# Finding a target transverse speed of sound among crystals that contain niobium

The question here was which of the 9 crystals that contain niobium reaches a transverse speed of sound of 2.9 km/s to within 0.1 km/s. I used PET-OMat-S in UPET 0.3.1 and calculated the candidates one after the other. Since the mean atomic mass was already available for all candidates, I collected it in this table.

```
candidate	structure	mean atomic mass (u)
Ti6NbCrC4	P-6m2	40.01
NbWAs2P2	Cm	81.42
Hf3NbFe8	P3m1	89.59
Hf2Nb3C2N3	C2/m	70.17
NbCrW2P2	P4mm	95.75
TaNb3P4	C2	72.95
ZrNbMoC2	R3m	60.82
NbW4	I4/mmm	165.65
NbWMo2	P2/m	117.16
```

Earlier results for crystals that contain niobium show that those with a higher mean atomic mass mostly have a lower transverse speed of sound. I used this to guide my choice. The first candidate I calculated was TaNb3P4, and its transverse speed of sound came out as 3.8 km/s. To bring the result down, I went to NbWMo2, which has a higher mean atomic mass (117.16 u). Its result was 2.9 km/s. I took this crystal as the answer, having made two runs.